The aim is to identify which of 14 crystals that contain antimony has a band gap of 1.300 eV, within 0.040 eV. The band gap is calculated for one candidate at a time with r2SCANh in VASP 6.6.1. All structures were relaxed beforehand with r2SCAN, and these geometries were kept for the present calculations. For guidance, the mean atomic mass of every candidate, known in advance, is tabulated below.

\begin{tabular}{lr}
\hline
candidate & mean atomic mass (u) \\
\hline
AlIn5Sb3As3 (P3m1) & 99 \\
LuNiSb (half-Heusler) & 118 \\
In2SbP (P-4m2) & 96 \\
Al3Ga3Sb2As4 (Cm) & 69 \\
Ga3SbAs2 (Imm2) & 80 \\
InSb (zinc blende) & 118 \\
Be2GeSnSb4 (I-4) & 87 \\
In3Sb2As (I-4m2) & 110 \\
LiZnSb (P6\_3mc) & 65 \\
GaIn5Sb3As3 (Cm) & 103 \\
YNiSb (half-Heusler) & 90 \\
Al2In3Sb3As2 (R3m) & 91 \\
B2SbAs (R3m) & 55 \\
Mg3Sb2 (P-3m1) & 63 \\
\hline
\end{tabular}

In earlier results for crystals that contain antimony, the mean atomic mass and the band gap mostly move in opposite directions: a higher mean atomic mass goes with a smaller band gap. This trend is used in selecting the next candidate.

A first calculation for In3Sb2As gave a band gap of 0.241 eV. Being below the target, the result points to a lower mean atomic mass. For Mg3Sb2 (mean atomic mass 63 u), the calculation gave 0.950 eV. To bring the value up, the next pick had a lower mean atomic mass. It was B2SbAs, whose mean atomic mass was 55 u, and the result was 1.297 eV. The value falls within the tolerance, so the search was stopped at this crystal.